Calculations with PBE in Quantum ESPRESSO are used to find which of 10 crystals of space group Pnma has a formation energy of −2.2355 eV/atom to within 0.1000 eV/atom, treating one candidate at a time. Values of mean atomic mass, already available for each candidate, are as follows.

| candidate | mean atomic mass (u) |
|---|---|
| LiNbGeO5 | 32 |
| PdGe | 90 |
| Li2HIO | 32 |
| In2SiO5 | 42 |
| RuSi | 65 |
| TiO2 | 27 |
| BeAl2O4 | 18 |
| VSi | 40 |
| ZrPbS3 | 79 |
| AlGaO3 | 29 |

The choice of the next candidate is guided by earlier results for crystals of space group Pnma, in which a higher mean atomic mass is mostly accompanied by a higher formation energy.

The first calculation concerns VSi. Its formation energy comes out at −0.4066 eV/atom. The result lies above the target. Moving to a lower mean atomic mass, the next candidate is BeAl2O4 (18 u), which gives −2.9279 eV/atom. Joining the last two results by a straight line places the target near a mean atomic mass of 24 u. Among the candidates left, TiO2 (27 u) is the closest, and its calculation yields −3.0537 eV/atom. Contrary to the rule of thumb, the calculation for TiO2 moved the result away from the target. The mean atomic mass is thus not all that matters, and further candidates are examined. To bring the result up, a candidate with a higher mean atomic mass is needed. The next calculation is for LiNbGeO5, with a mean atomic mass of 32 u, and gives −2.2244 eV/atom. This crystal is therefore the one sought, and the search ends here.